The goal is an effective hole mass of 1.008 mₑ, within 0.070 mₑ, among 12 crystals that contain indium. The candidates are calculated one by one with PBE in SIESTA.

Earlier calculations already give the minimum direct gap of each candidate, as listed in the table below.

```json
[
  {"candidate": "YAl2InN4", "structure": "P-42m", "minimum direct gap (eV)": 1.882},
  {"candidate": "YSc3InN5", "structure": "R3m", "minimum direct gap (eV)": 1.347},
  {"candidate": "GaInP2", "structure": "P-4m2", "minimum direct gap (eV)": 0.847},
  {"candidate": "Al3GaIn4O12", "structure": "R3", "minimum direct gap (eV)": 2.116},
  {"candidate": "AlInP2", "structure": "P-4m2", "minimum direct gap (eV)": 1.666},
  {"candidate": "AlIn2AsP2", "structure": "I-4m2", "minimum direct gap (eV)": 0.809},
  {"candidate": "Li7InO4", "structure": "C2/m", "minimum direct gap (eV)": 1.260},
  {"candidate": "Ga5In2P7", "structure": "R3m", "minimum direct gap (eV)": 0.797},
  {"candidate": "La2ScInO6", "structure": "P2_1/c", "minimum direct gap (eV)": 3.529},
  {"candidate": "ScAlGaInO6", "structure": "R3", "minimum direct gap (eV)": 2.930},
  {"candidate": "CsInO2", "structure": "P6_3/mmc", "minimum direct gap (eV)": 1.820},
  {"candidate": "Al5InN6", "structure": "P3m1", "minimum direct gap (eV)": 1.521}
]
```

To pick candidates, we rely on what earlier results for crystals that contain indium show: those with a larger minimum direct gap mostly also have a larger effective hole mass. A first calculation for YSc3InN5 gives an effective hole mass of 0.414 mₑ. Below target. The next choice is CsInO2, with a larger minimum direct gap of 1.820 eV. Its result is 0.857 mₑ. A linear estimate based on the last two results points to a minimum direct gap of about 1.981 eV. Among the candidates still open, YAl2InN4 (1.882 eV) is nearest, giving 1.361 mₑ. The search ends here without a match. Going by the results so far and the rule that guided the search, the crystal we are after should have a minimum direct gap between 1.820 eV and 1.882 eV, but none of the candidates we have not yet tried falls in that range. The closest result came from CsInO2, at 0.857 mₑ.